Choosing the thickness of a hydrogen-capped film with (10-10) faces that gives SiGe3 (P6_3mc) a target minimum direct gap

The thickness of a hydrogen-capped film with (10-10) faces is varied until the minimum direct gap of SiGe3 (P6_3mc) lies within 0.060 eV of 1.031 eV. The minimum direct gap is obtained with PBEsol in VASP. Only the settings 3.4, 6.9, 10.3 and 13.7 Å are available for calculation.

At 3.4 Å, the first run yields 1.708 eV. A value that is too high at the end of the range leaves only one direction open. This was the case for the first run. The next run used 10.3 Å. The calculation gave 0.743 eV. The target lies between the results at 3.4 Å and 10.3 Å. The next run is at 6.9 Å, between the two, and gives 1.054 eV. The target is met within the tolerance. The search ends with this run.